This search looks for the pressure that brings the density of KScPb2O6 (Amm2) to 6.832 g/cm³, to within 0.040 g/cm³, using r2SCAN in VASP. Because runs can only be performed at 0, 4, 8 and 12 GPa, the question comes down to choosing among these settings.

At 12 GPa, the opening run comes out at 7.130 g/cm³.

It is known that pressure raises the density. Since the value found so far is too high, the search shifts accordingly to 4 GPa, where the result is 6.712 g/cm³.

A linear estimate from the last two runs points to roughly 6.3 GPa, so the next run uses the nearest available setting, 8 GPa, and yields 6.933 g/cm³.

In the end no setting hits the mark. The neighbouring settings 4 GPa and 8 GPa give results that bracket the target of 6.832 g/cm³, yet neither falls within the tolerance. The closer of the two is 8 GPa, at 6.933 g/cm³, and a straight line between the two results would reach the target at roughly 6.2 GPa.